The shortest interatomic distance of 12 crystals with the fluorite structure is calculated one candidate at a time, with PBEsol in the unnamed code, until one comes within 0.030 Å of 2.507 Å.

Known values of the mean atomic mass for all candidates are given in the table.

```
candidate  mean atomic mass (u)
HfGe2                    107.92
CaF2                      26.02
TaGe2                    108.74
PdCl2                     59.11
HfO2                      70.16
ZrSe2                     83.06
SrF2                      41.87
ZrO2                      41.07
HfSi2                     78.22
PbF2                      81.73
SrCl2                     52.84
SnBr2                     92.84
```

For crystals with the fluorite structure, a higher mean atomic mass has in earlier results usually been accompanied by a larger shortest interatomic distance. The next candidate was selected accordingly.

Starting with PdCl2, the calculated value is 2.670 Å. The value exceeds the target. The next candidate therefore has a lower mean atomic mass: SrF2, at 41.87 u, which gives 2.493 Å. This crystal is therefore the one sought.